Which of 9 crystals of space group P4/mmm has a net spin moment per atom of 2.260 μB, within 0.070 μB? I calculated the net spin moment per atom for one candidate at a time, using r2SCAN in VASP. These values rest on structures relaxed with PBEsol.

Earlier calculations already give the density of states near the Fermi level of every candidate. They are listed below.

| candidate | DOS within 0.2 eV of the Fermi level (states/eV per atom) |
|---|---|
| Mn2FeNi | 0.50 |
| MnAl2Ni3 | 0.49 |
| MnCu3N | 0.28 |
| Fe6NiPd | 0.67 |
| Al2CoRh | 0.26 |
| MgCoO2 | 0.37 |
| Mn2Co2N | 0.62 |
| Sr2CrCuO4 | 0.31 |
| La2AlFeO6 | 0.23 |

Among crystals of space group P4/mmm, a higher density of states near the Fermi level has mostly gone with a larger net spin moment per atom in earlier results. That guided the choice here.

First candidate: La2AlFeO6, giving 0.231 μB. The result is below the target, so I took Mn2Co2N, with a higher density of states near the Fermi level of 0.62 states/eV per atom. It gives 1.906 μB. Since the value is too low, the next choice is Fe6NiPd, whose density of states near the Fermi level is higher at 0.67 states/eV per atom. The result is 2.262 μB. This crystal is the one being sought, so the search ends after three runs.